### Adjusting the share of S replaced by Se to set the band gap of CdS (zinc blende)

To find the share of S replaced by Se for which the band gap of CdS (zinc blende) equals 0.56 eV within 0.03 eV, we run a series of PBEsol calculations in Quantum ESPRESSO. Runs are only possible at the following settings: 0, 25, 50, 75 and 100 %.

The first run, at 50 %, gives 0.65 eV. Since the result is too high and the direction is not yet known, a second run at 100 % is needed. It yields 0.44 eV. A linear estimate through the two most recent results points to about 71 %. At 75 %, the nearest setting available, we get 0.55 eV. This is close enough to the target of 0.56 eV, within the tolerance, and the search ends after three runs.